For Co (fcc), the share of Co replaced by Cu giving a volume per atom of 12.03 Å³ (within 0.06 Å³) is determined by a series of PBE runs in VASP 6.6.1. No settings other than 0, 25, 50, 75 and 100 % were considered in the runs.

The first calculation, at 75 %, results in 11.76 Å³.

As the result is too low and its dependence on the setting is not yet known, 100 % is tried as a second point. It yields 12.00 Å³. With this, the tolerance is satisfied. In total, two runs were made.